Which thickness of a film with (001) faces gives CdO (rock salt) an electron affinity of 4.687 eV, within 0.010 eV, is the question here, and calculations with r2SCAN in the unnamed plane-wave code settle it. We restrict the runs to 4.7, 9.4, 14.1 and 18.8 Å, and no intermediate settings are computed.

We begin at 4.7 Å and obtain 4.571 eV. Because the opening run already sits at the end of the range and falls short of the target, the search can only continue in one direction. The next run uses 9.4 Å and yields 4.690 eV. With this result inside the tolerance, the search concludes.